The effective hole mass of Mo2Se3S (Pmn2_1) should come to 0.93 mₑ (tolerance 0.01 mₑ). The biaxial strain in the (001) plane is varied, and each setting is calculated with optB88-vdW in CP2K. Relaxation of the structures was done separately, with r2SCAN+D3(BJ), before the runs listed here. Runs can be done only at -2.4, -1.6, -0.8 and 0 %.

First run at 0 %: 0.88 mₑ.

First run used the outermost setting, and the value was too low. That leaves settings on one side only. Next: −0.8 %, which gives 0.93 mₑ. Target reached, and the search ends after two runs.